A target formation energy in crystals that contain magnesium

Which of these 12 crystals that contain magnesium has a formation energy of −1.4644 eV/atom, within 0.0900 eV/atom? We'll check them one by one, using r2SCAN in VASP.

Earlier calculations gave the mean nearest-neighbour distance for every candidate. The table lists them.

```
candidate	structure	mean nearest-neighbour distance (Å)
Mg2GeSnO4	Cm	2.031
Mg4Zn3O7	R-3m	2.111
Mg4AsBr5	P-62m	2.600
MgZnSe2	R3m	2.483
MgZn2	C2/c	2.720
Mg4ScAlO7	P6_3/mmc	1.941
MgZn2Se3	Imm2	2.471
Y3Mg3Ag2Hg	Amm2	2.918
Mg2ZnCd5O8	Cm	2.039
MgScGa	half-Heusler	2.791
LaMgNO	P4/mmm	2.336
Mg5TeSe4	I-4m2	2.601
```

Here is a useful trend. Among crystals that contain magnesium, when the mean nearest-neighbour distance is larger, the formation energy is mostly higher too. Earlier results show this. We follow it. Let's begin with Mg4ScAlO7. We get −3.2035 eV/atom. That's below the target. We go for a larger mean nearest-neighbour distance: Mg4AsBr5, with 2.600 Å. Result: −1.4459 eV/atom. So this is the crystal we were looking for.